# Search for the share of Si replaced by Ge that gives WSi2 (I4/mmm) a target Poisson's ratio

The question is at which share of Si replaced by Ge the Poisson's ratio of WSi2 (I4/mmm) reaches 0.1986, within 0.0007. Calculations with PET-OMAD-S in UPET 0.3.1 answer it. Runs are possible only at the following settings: 0, 25, 50, 75 and 100 %.

The first setting is 0 %. It yields 0.1883. The first run used a setting at one end of the range. Its result was too low. Only settings on one side now remain. The next run uses 50 %. It gives 0.1949. A linear estimate from the last two runs gives about 78 %. The closest setting available is 75 %. The run there gives 0.1990. The tolerance is met. The search concludes with three runs in total.